**Finding the pressure at which YS (rock salt) reaches a target volume per atom**

At which pressure the volume per atom of YS (rock salt) comes to 20.654 Å³, within 0.020 Å³, is settled here by calculations with PET-OMat-S in UPET 0.3.1. Only the settings 0, 0.5, 1 and 2 GPa were available for the runs.

At 0 GPa, the first run yields 21.099 Å³.
It is known that pressure lowers the volume per atom. With the present value too high, the next run therefore uses 1 GPa, which yields 20.878 Å³.
A straight line through the last two runs reaches the target at about 2.01 GPa. The nearest available setting is 2 GPa, and it gives 20.664 Å³.
This meets the target: at 2 GPa, the result is 20.664 Å³, reached after three runs.